# Adjusting strain along [001] under uniaxial stress to reach a target birefringence for BaO2 (I4/mmm)

The aim here is to find the strain along [001] under uniaxial stress for which BaO2 (I4/mmm) has a birefringence of 0.086, to within 0.002. Calculations were carried out with the unnamed code at the r2SCAN+D3(BJ)-ATM level. Runs are available at -0.75, 0, +0.75 and +1.5 % and at no other settings.

At +0.75 %, the calculated value is 0.062.

The value is too low. A further run at -0.75 % was needed to determine the direction of the trend, and gives 0.087.

With the target of 0.086 now matched within the tolerance, the search ends after two runs.